Searching crystals of the CsCl type that contain thallium for a specified volume per atom

Among 8 crystals of the CsCl type that contain thallium, one with a volume per atom of 28.9 Å³ to within 0.4 Å³ is sought. Candidates are calculated one after another, using PET-MAD-S 1.6 in UPET.

For each candidate, the mean atomic mass is known in advance. The values are as follows.

| candidate | mean atomic mass (u) |
|---|---|
| TlCl | 120 |
| TlF | 112 |
| SrTl | 146 |
| TlI | 166 |
| MgTl | 114 |
| TlBi | 207 |
| TlBr | 142 |
| CaTl | 122 |

Earlier results for crystals of the CsCl type that contain thallium show that those with a higher mean atomic mass mostly have a larger volume per atom. This guides the choice of candidates.

For the first candidate, TlBr, the volume per atom comes out as 32.2 Å³.

With the value too high, the next choice is CaTl, whose mean atomic mass of 122 u is lower. The calculation gives 28.6 Å³.

This meets the target within the tolerance, and the crystal sought is thus identified.